Which of 11 crystals of four elements has an elastic constant C11 of 55 GPa, within 10 GPa? We calculate the elastic constant C11 for one candidate at a time, with PET-MAD-S 1.6 in UPET. For each candidate, earlier calculations provide the mean nearest-neighbour distance. The following table collects them.

```json
[
  {"candidate": "Hf2GeSnC2 (P3m1)", "mean nearest-neighbour distance (Å)": 2.2192},
  {"candidate": "GaBAsN (R3m)", "mean nearest-neighbour distance (Å)": 1.7944},
  {"candidate": "Zr2Nb2CN (P4mm)", "mean nearest-neighbour distance (Å)": 2.2039},
  {"candidate": "Ga4Sb2PN (R3m)", "mean nearest-neighbour distance (Å)": 2.3073},
  {"candidate": "Zn3Be2Se4S (I-4m2)", "mean nearest-neighbour distance (Å)": 2.3221},
  {"candidate": "AlGaInSb3 (I4mm)", "mean nearest-neighbour distance (Å)": 2.7377},
  {"candidate": "Ba2NbSbSe6 (P-3m1)", "mean nearest-neighbour distance (Å)": 2.8068},
  {"candidate": "Al2GaInSb4 (P3m1)", "mean nearest-neighbour distance (Å)": 2.6893},
  {"candidate": "TiGaAgRu (I-4m2)", "mean nearest-neighbour distance (Å)": 2.6645},
  {"candidate": "TiAlWC (P-6m2)", "mean nearest-neighbour distance (Å)": 2.2806},
  {"candidate": "Al5In2BN8 (P3m1)", "mean nearest-neighbour distance (Å)": 1.8516}
]
```

The mean nearest-neighbour distance helps us here. In earlier results for crystals of four elements, crystals with a larger mean nearest-neighbour distance mostly had a lower elastic constant C11. First we calculate AlGaInSb3. Its elastic constant C11 is 96 GPa. The result is too high. A crystal with a larger mean nearest-neighbour distance should help. We choose Ba2NbSbSe6, at 2.8068 Å, and get 60 GPa. With this crystal the search is complete.